The density of states near the Fermi level of CaSi2 (CdI2 type) should come to 0.245 states/eV per atom, give or take 0.001 states/eV per atom. We vary the thickness of a film with (11-20) faces and compute the density of states near the Fermi level with PBE+D4 in CP2K. Geometries were taken from an earlier relaxation with PBEsol. We can only run the calculations at 3.9, 7.8, 11.6 and 15.5 Å.

First run: 3.9 Å, giving 0.345 states/eV per atom. After a first run at the end of the range that came out too high, only one direction is left. 7.8 Å gives 0.329 states/eV per atom. Right direction, but too short. We continue to 15.5 Å and get 0.245 states/eV per atom. This lies within the tolerance of the target. The search took three runs.